Finding the share of Cl replaced by Br that gives TiCl4 (C2/c) a prescribed volume per atom

For TiCl4 (C2/c), the volume per atom depends on the share of Cl replaced by Br. The aim is to find the setting that gives 29.0 Å³ within a tolerance of 0.2 Å³, and PBE+D3(BJ) calculations in VASP 6.6.1 are used for this. It is assumed that runs are possible at 0, 25, 50, 75 and 100 % and at no other settings.

A starting value of 25.9 Å³ is obtained at 25 %. This is too low, and from a single run the direction of the next step cannot be known. A second run is therefore made at 50 %, giving 27.0 Å³. From a linear estimate based on the last two results, the target should be reached near 95 %. The run is therefore made at 100 %, the closest setting available, and 29.0 Å³ is obtained. The target of 29.0 Å³ is thus met within the tolerance, and the search is complete after three runs.